# Searching crystals that contain magnesium for a target formation energy

Which of 14 crystals that contain magnesium has a formation energy of -0.920 eV/atom, within 0.080 eV/atom? We calculate the formation energy one candidate at a time with LDA in Quantum ESPRESSO. The table below lists the mean nearest-neighbour distance of each candidate from earlier calculations.

| candidate | mean nearest-neighbour distance (Å) |
|---|---|
| MgZn (CsCl type) | 2.770 |
| Mg2SnPBr3 (P4/mmm) | 2.750 |
| MgCuSb (half-Heusler) | 2.637 |
| MgZn2Se3 (P3m1) | 2.427 |
| CaMg4O5 (Immm) | 2.086 |
| MgHgSe2 (P3m1) | 2.572 |
| MgSiN2 (I-42d) | 1.826 |
| MgZnSeS (P3m1) | 2.372 |
| MgGa5P4 (R3m) | 2.349 |
| Mg3P (Cu3Au type) | 2.939 |
| Mg4CdHgO6 (P2/m) | 2.126 |
| CaMg2SbN (P4/mmm) | 2.380 |
| MgZn2O3 (Cm) | 1.944 |
| MgZn2O3 (P3m1) | 1.945 |

We choose candidates using a trend from earlier results for crystals that contain magnesium: where the mean nearest-neighbour distance is larger, the formation energy is mostly higher.

For MgZn2Se3, the first candidate, we get -0.835 eV/atom. This is too high, so we move to a crystal with a smaller mean nearest-neighbour distance: CaMg2SbN, with 2.380 Å. It gives -0.967 eV/atom. This crystal matches the target of -0.920 eV/atom, and the search ends.